Using VASP with PBE, the volume per atom is calculated for one candidate at a time, to find which of 8 crystals of space group P6/mmm that contain scandium has a value of 34.79 Å³, within 0.70 Å³.

The table below lists the known mean atomic mass for each of the candidates.

```
candidate,mean atomic mass (u)
Sc4Mo,55.2
CsSc2,74.3
CaSc2,43.3
ScH5,8.3
ScSi2,33.7
ScBi2,154.3
Sc3BP2,34.6
Sc2InSbAs2,79.4
```

The choice of candidates was guided by a trend seen in earlier results for crystals of space group P6/mmm that contain scandium: those with a higher mean atomic mass mostly have a larger volume per atom. Starting with Sc3BP2, the volume per atom comes out as 21.84 Å³. The value is too low. The next choice is therefore Sc2InSbAs2, which has a higher mean atomic mass of 79.4 u, and its result is 41.31 Å³. The last two results give a straight line. The target lies at a mean atomic mass of about 64.4 u. Of the candidates left, Sc4Mo is closest (55.2 u). It gives 23.83 Å³. A straight line through the two latest results points to a mean atomic mass near 70.4 u. The remaining candidate closest to this is CsSc2 (74.3 u). The calculation yields 35.17 Å³. Since this lies within the tolerance, this crystal is the one being searched for.